At what biaxial strain in the (0001) plane does the band gap of HfS2 (CdI2 type) reach 0.582 eV, within 0.006 eV? Calculations with LDA in SIESTA 5.4.2 answer the question. The calculations could be run only at -1, -0.5, 0, +0.5 and +1 %.

The first run, at +0.5 %, gives 0.554 eV. Too low, then. One point alone does not reveal the direction, so the next run is at -0.5 %. It returns 0.489 eV.

A linear estimate from the last two runs puts the target near +0.93 %. We run at +1 %, the nearest setting. The result is 0.584 eV. This result is close enough to the target of 0.582 eV. The search is over after three runs.